Setting share of Te replaced by S to reach a chosen ionisation energy in Bi4Sb2Te9 (single layer)

At which share of Te replaced by S does the ionisation energy of Bi4Sb2Te9 (single layer) reach 5.324 eV, within 0.040 eV? This is determined here through HSE06@PBE calculations in GPAW. The structures used here are those obtained from an earlier relaxation with PBEsol. Results can be obtained at 0, 22.2, 88.9 and 100 %. Intermediate or additional settings are not available.

The run at 88.9 % returns 6.110 eV. A second run is needed to find the direction, the first value being too high. It is made at 100 % and gives 6.251 eV. A straight line through the last two runs reaches the target at about 27 %. The nearest available setting, 22.2 %, gives 5.408 eV. Because the previous step fell short, the search proceeds further, to 0 %. The value obtained is 5.319 eV. This meets the target within the tolerance. The search concludes after four runs. An interpolation between the runs places the exact value of 5.324 eV at approximately 1.2 %.

All runs are summarised in the following table in chronological order.

| share replaced (%) | ionisation energy (eV) |
|---|---|
| 88.9 | 6.110 |
| 100 | 6.251 |
| 22.2 | 5.408 |
| 0 | 5.319 |